## Matching a target surface energy among films with (10-10) faces

We look for a surface energy of 1.4 J/m², within 0.1 J/m², among 12 films with (10-10) faces. Each candidate is calculated in turn with SevenNet-0 in SevenNet 0.13.0.

Earlier calculations give the following values of mean nearest-neighbour distance for the candidates.

| candidate | crystal structure | film | mean nearest-neighbour distance (Å) |
|---|---|---|---|
| AlCo(10-10) | R-3m | 6.3 Å | 2.41 |
| ZnGaAu(10-10) | P-62m | 18.8 Å | 2.68 |
| MoP(10-10) | NiAs type | 8.3 Å | 2.41 |
| CdTe(10-10) | wurtzite | 16.1 Å | 2.83 |
| MoC(10-10) | NiAs type | 10.1 Å | 2.15 |
| CoCu(10-10) | NiAs type | 6.4 Å | 2.43 |
| ThAlRh(10-10) | P-62m | 12.3 Å | 2.73 |
| Al3Cu2(10-10) | P-3m1 | 10.8 Å | 2.45 |
| Al6Co2NiRu3(10-10) | P-3m1 | 3.6 Å | 2.37 |
| TiSe(10-10) | NiAs type | 5.8 Å | 2.59 |
| GaAs(10-10) | wurtzite | 13.8 Å | 2.46 |
| ScGaN2(10-10) | R-3m | 4.5 Å | 1.95 |

To choose among the candidates, we use what earlier results show for films with (10-10) faces: a larger mean nearest-neighbour distance mostly comes with a lower surface energy.

1. First calculated: Al3Cu2(10-10), giving 1.1 J/m².
2. The result is too low. We move to a crystal with a smaller mean nearest-neighbour distance, Al6Co2NiRu3(10-10) (2.37 Å), which gives 2.4 J/m².
3. A linear estimate through the last two points gives a mean nearest-neighbour distance of about 2.43 Å. The remaining crystal closest to that is CoCu(10-10), at 2.43 Å. It comes out at 1.6 J/m².

Summary after three runs: the wanted crystal should have a mean nearest-neighbour distance somewhere between 2.43 Å and 2.45 Å, going by the results and the rule behind the search. The untried candidates all lie outside this range, so the search ends here. The closest value obtained was 1.6 J/m², for CoCu(10-10).